## Tuning the density of Pb (fcc) by share of Pb replaced by Al

The question is at which share of Pb replaced by Al the density of Pb (fcc) reaches 9.1 g/cm³, within 0.4 g/cm³. It is answered by calculations with PET-MAD-S 1.6 in UPET 0.3.1. At settings other than 0, 25, 50, 75 and 100 %, no runs could be done.

The first run, at 50 %, gives 8.0 g/cm³.

The result falls short of the target, and one run alone does not show which way the setting should change. A second run at 75 % gives 5.9 g/cm³.

The change moved the result away from the target, so the setting is taken to the other side, to 25 %. This gives 9.4 g/cm³.

This result is close enough to the target of 9.1 g/cm³, so the search stops here, after three runs in total.